### Finding the biaxial strain in the (010) plane that gives Sr2HfTiO6 (Amm2) a wanted volume per atom

The task: find the biaxial strain in the (010) plane at which Sr2HfTiO6 (Amm2) has a volume per atom of 13.31 Å³, to within 0.02 Å³. Each run is a SevenNet-0 calculation in SevenNet 0.13.0. Only the settings -2.4, -1.6, -0.8 and 0 % are available for runs.

Start with 0 %: the result is 13.45 Å³.

So far the result is too high. We know that stretching a crystal usually gives it more volume, so we move to -1.6 % and get 13.16 Å³.

From the last two runs, a linear estimate puts the target at about -0.77 %. At -0.8 %, the nearest available setting, the result is 13.31 Å³.

That is close enough to the target of 13.31 Å³, and we are done after three runs.